## Finding the share of F replaced by H at which LiF (rock salt) reaches a target transverse speed of sound

To answer at which share of F replaced by H the transverse speed of sound of LiF (rock salt) reaches 5.427 km/s within 0.100 km/s, runs with PET-OMAD-S in UPET are carried out. Only the settings 0, 33.3, 50, 83.3 and 100 % were available for the runs.

With 100 % as the first setting, the result is 6.681 km/s. A value that is too high at an end of the range leaves just one direction to go. So the search moves to 83.3 %. This run gives 6.192 km/s. From a straight line through the last two points, about 57 % should reach the target. Running at the nearest setting, 50 %, gives 5.438 km/s. The tolerance is satisfied at this point, which concludes the search.

The complete set of runs, arranged in the order in which they were made, is given in the table that follows.

```
share replaced (%)	transverse speed of sound (km/s)
100	6.681
83.3	6.192
50	5.438
```